For SrCd3F8 (Pm-3m), we search for the pressure that brings the mean nearest-neighbour distance to 2.371 Å. A result within 0.003 Å counts as a match. The method is PET-OMat-S, and the program is UPET. Only the following settings are possible for the runs: 0, 2, 4, 6 and 8 GPa.

We begin with a run at 0 GPa. It gives 2.405 Å. The value so far is too high. We know that pressure usually brings the atoms closer together. So the next run used 4 GPa. It gave 2.371 Å. This meets the target. The setting is 4 GPa, and the value is 2.371 Å. The search took two runs.